# The formation energy of Si3GeO8 (P2/m) as a function of the share of Si replaced by Sn

Calculations with SevenNet, using SevenNet-l3i5+D3(BJ), are employed to determine the share of Si replaced by Sn at which the formation energy of Si3GeO8 (P2/m) equals -1.696 eV/atom to within 0.040 eV/atom. Calculations are, however, available only at 0, 33.3, 66.7 and 100 %, so the answer must be drawn from these settings alone.

A first calculation at 33.3 % produces -2.150 eV/atom. The result lies below the target, but one run cannot indicate the direction to move. A second run at 100 % gives -1.712 eV/atom. With the target met to within the tolerance, nothing further is required.